Finding a wanted density of states near the Fermi level among crystals of space group I4/mmm that contain magnesium

The search covers 11 crystals of space group I4/mmm that contain magnesium, with the goal of a density of states near the Fermi level of 0.83 states/eV per atom to within 0.03 states/eV per atom. Candidates are calculated one by one with PBEsol as implemented in VASP. For each candidate, the volume per atom has already been calculated. These values are given in the table that follows.

```
candidate   volume per atom (Å³)
Mg2InPO2                   14.41
Mg2CuCl2O2                 14.70
MgZr3                      21.65
Mg4CuSe5                   19.43
Mg4CuS5                    16.70
MgCu2S2                    15.21
BaMg4                      30.97
Mg4CuO5                     9.29
MgAu2                      17.17
Na2Mg5Sn3                  25.46
MgN2                        9.74
```

Earlier results for crystals of space group I4/mmm that contain magnesium indicate that the volume per atom and the density of states near the Fermi level mostly rise together. Candidates with a larger volume per atom are therefore expected to have a higher density of states near the Fermi level.

For the first candidate, Mg2CuCl2O2, the calculated density of states near the Fermi level is 0.13 states/eV per atom. The result lies below the target, so the search turns to BaMg4, whose volume per atom of 30.97 Å³ is larger. Its calculated value is 0.84 states/eV per atom. This is close enough to the target of 0.83 states/eV per atom, and the search among the crystals ends here.